I searched for the pressure that gave TiAl2Ag (P4/mmm) a maximum zone-centre phonon frequency without LO shift of 351.34 cm⁻¹ within 1.00 cm⁻¹, calculating each setting with PBE in VASP. Runs were possible at 0, 1.5, 3, 4.5 and 6 GPa and at no other settings.

Starting at 0 GPa, I got 321.55 cm⁻¹. The result from the first run, made at an end setting, was too low. Because no setting existed past that end, the search could only continue in one direction, and 3 GPa gave 336.95 cm⁻¹.

A linear estimate from the previous two points gave about 5.8 GPa. I ran the nearest available setting, 6 GPa, which gave 351.03 cm⁻¹. With that run inside the tolerance, the search was complete after three runs.